Our question is which of 16 crystals of space group C222 has a band gap of 3.847 eV, allowing a tolerance of 0.200 eV. We calculate the band gap with HSE06 in VASP, one candidate after another. Before these calculations, the crystal structures had already been relaxed with a different method, PBEsol.

To guide the search, we use the mean atomic mass, which is already known for every candidate and is listed in the following table.

| candidate | mean atomic mass (u) |
|---|---|
| Sc2TaNbO8 | 41.0 |
| ZrSi2O6 | 27.0 |
| Zr2HfTiS8 | 55.4 |
| ZrTi3O8 | 30.2 |
| TiSi3O8 | 21.7 |
| TiSi2O6 | 22.2 |
| TiC2O6 | 18.7 |
| HfSi2O6 | 36.7 |
| TiSn2O6 | 42.4 |
| Ti2GeO6 | 29.4 |
| HfSi3O8 | 32.6 |
| TiGe2O6 | 32.1 |
| Zr2HfTiO8 | 44.7 |
| Cr2WSi6 | 50.7 |
| Hf3TiO8 | 59.3 |
| Ga2InAs3 | 79.8 |

A helpful pattern comes from earlier results for crystals of space group C222: when the mean atomic mass is higher, the band gap is mostly smaller. We use this to decide where to look.

The first candidate is ZrSi2O6, and the calculation gives a band gap of 6.733 eV.

The result is too high. Following our rule, we turn to Cr2WSi6, which has a higher mean atomic mass of 50.7 u, and obtain 1.179 eV.

Estimate by straight line: mean atomic mass ≈ 39.3 u. Next Sc2TaNbO8 (41.0 u): 3.737 eV.

That is close enough to 3.847 eV, which makes this crystal the one we wanted. We needed three runs to find it.